# FeCo (CsCl type): adjusting the share of Fe replaced by Al to obtain a set net spin moment per atom

The question was at which share of Fe replaced by Al FeCo (CsCl type) would have a net spin moment per atom of 1.8 μB, to within 0.1 μB. Calculations with PBE in GPAW 26.7.0 were used to answer it. The only settings at which runs could be carried out were 0, 25, 50 and 75 %.

The first setting tried was 0 %, and the result was 2.3 μB.

With the first result too high at the outermost setting, only one direction was left to search. I then ran 25 %, and it gave 1.8 μB. This met the target of 1.8 μB within the tolerance, so the search was complete.